### Finding a set density of states near the Fermi level among crystals that contain barium

Aim: find which of 15 crystals that contain barium has a density of states near the Fermi level of 0.40 states/eV per atom, within 0.04 states/eV per atom. The density of states near the Fermi level is calculated with PBE+D3(BJ) in CP2K 2026.2, one candidate at a time.

Table: volume per atom for each candidate, from earlier calculations.

\begin{tabular}{lrr}
\hline
candidate & structure & volume per atom (Å³) \\
\hline
BaSi2 & P6/mmm & 24.2 \\
BaAlGa & P-6m2 & 29.5 \\
BaBiS2Br & I4mm & 32.0 \\
BaCaO2 & R-3m & 25.6 \\
Ba3B & P6\_3/mcm & 47.9 \\
BaBiSe2Br & I4mm & 35.2 \\
Ba3Ca2Bi3 & P-4m2 & 39.7 \\
BaBiO3 & C2/m & 17.2 \\
BaAlGe & P-6m2 & 28.2 \\
Ba3Ge & P6\_3/mcm & 56.3 \\
Ba3Si & P6\_3/mcm & 55.0 \\
BaAlSi & P-6m2 & 27.0 \\
Ba2Bi & I4/mmm & 44.3 \\
Ba3Sr2Bi3 & P-4m2 & 41.3 \\
BaSn3 & P6\_3/mmc & 31.8 \\
\hline
\end{tabular}

Earlier results for crystals that contain barium show a trend. Those with a larger volume per atom mostly have a higher density of states near the Fermi level. This guides the choice of candidates. Start with Ba3Ca2Bi3. The run gives 0.63 states/eV per atom. Above the target. Next candidate: BaSn3, with a smaller volume per atom of 31.8 Å³. Result: 0.42 states/eV per atom. This is the crystal we were looking for. No further candidate is needed.